Finding the biaxial strain in the (110) plane that gives InSb (zinc blende) a chosen volume per atom

The question here is at which biaxial strain in the (110) plane the volume per atom of InSb (zinc blende) reaches 34.85 Å³, within 0.07 Å³. We answer it with r2SCAN calculations in VASP 6.6.1. The settings we can run are -1, 0, +1 and +2 %, and those are the only ones available to us.

First we try +2 %. The result is 36.22 Å³. Here the physics tells us where to go: stretching a crystal usually gives it more volume. Our value is too high, so we step to +1 % and get 35.73 Å³. From the last two runs, a linear estimate says about -0.8 %. We go to -1 %, as close as we can get, and the result is 34.80 Å³. That is within the tolerance of the target, so the search ends here.